Calculations with r2SCAN in the unnamed plane-wave code determine the share of La replaced by Ca at which La2Sn (P6_3/mmc) has a volume per atom of 32.23 Å³, to within 0.09 Å³. The available settings are limited to 0, 25, 50, 75 and 100 %.

Starting at 100 %, the calculation gives 30.02 Å³. The first run used the setting at one end of the range, and its value came out too low. That leaves only the settings on one side, so 75 % is tried next. It gives 30.92 Å³. By a linear estimate the target lies at about 39 %. The next run is at the nearest available setting, 50 %: 31.25 Å³.

The value moved toward the target without reaching it, so the next run goes further, to 25 %. It gives 32.01 Å³. Not far enough yet. Continuing in the same direction to 0 %: 32.24 Å³. The target was 32.23 Å³. This result is within tolerance, and the search stops here.